# Search for a target mean nearest-neighbour distance among crystals of four elements

Target: a mean nearest-neighbour distance of 2.3394 Å (tolerance 0.0400 Å) among 11 crystals of four elements. I run rev-vdW-DF2 in VASP on one candidate after another.

The candidates with their known mean atomic mass:

\begin{tabular}{lr}
\hline
candidate & mean atomic mass (u) \\
\hline
Ga2CdSiO6 (P-6m2) & 38 \\
WSiGe2O8 (P3) & 40 \\
Zr4Te6SeS (P3m1) & 103 \\
ZnCuSnO3 (P4mm) & 49 \\
Ga2B4PN5 (P3m1) & 24 \\
Zr2WSnSe8 (P3m1) & 93 \\
BePbSeS (P3m1) & 82 \\
As2PH5O10 (P-1) & 19 \\
W2TeSe2S (Pm) & 114 \\
AlInB2N4 (P-6m2) & 27 \\
CoPtSiGe (P4mm) & 89 \\
\hline
\end{tabular}

In earlier results for crystals of four elements, mean atomic masses and mean nearest-neighbour distances mostly rise together, a higher mean atomic mass with a larger mean nearest-neighbour distance. That guides which candidate I try.

1. Run 1 is W2TeSe2S, giving 2.5376 Å.
2. Too high, so next a crystal with a lower mean atomic mass: Zr4Te6SeS, at 103 u. It gives 2.8274 Å.
3. Zr4Te6SeS does not follow the guide: its result is further off. So mean atomic mass is not the only thing that matters, and I continue. Since the value is too high, I pick BePbSeS, whose mean atomic mass is lower at 82 u. Result: 2.3382 Å.

This crystal meets the target of 2.3394 Å, and the search is over.